## Finding the biaxial strain in the (0001) plane that gives MgSc2C2 (P-6m2) a chosen density

We want the density of MgSc2C2 (P-6m2) to come to 3.020 g/cm³, give or take 0.005 g/cm³, by changing the biaxial strain in the (0001) plane. Each run is a calculation with MACE-MPA-0 in MACE. Only the following settings are available for runs: -1, -0.5, 0, +0.5 and +1 %.

The first run, at 0 %, gives 3.043 g/cm³. At this stage the value is too high. Physics helps with the next step: stretching a crystal usually lowers its density. We therefore choose +1 %, which gives 2.995 g/cm³. The linear estimate from the last two runs is about +0.48 %. The nearest setting we can use is +0.5 %, and it yields 3.019 g/cm³. This result is close enough to the target of 3.020 g/cm³, and we stop here after three runs.